We look for the biaxial strain in the (001) plane that brings the mean nearest-neighbour distance of CuAg2Sn (Pmn2_1) to 2.807 Å, with a tolerance of 0.001 Å. Each run uses PET-MAD-S 1.6 in UPET. You can run the calculation only at -1.5, -1, -0.5 and 0 %.

You start at 0 % and obtain 2.824 Å. The current value is too high. From physics we know that stretching a crystal usually moves its atoms apart, so −0.5 % is the sensible next choice. It yields 2.819 Å. A straight line through the last two runs reaches the target at about −1.70 %. The nearest available setting is −1.5 %, which gives 2.807 Å. This lies within the tolerance, so the search stops.

Here are all the runs so far, listed in the order in which they were done.

```
strain (%),mean nearest-neighbour distance (Å)
0,2.824
-0.5,2.819
-1.5,2.807
```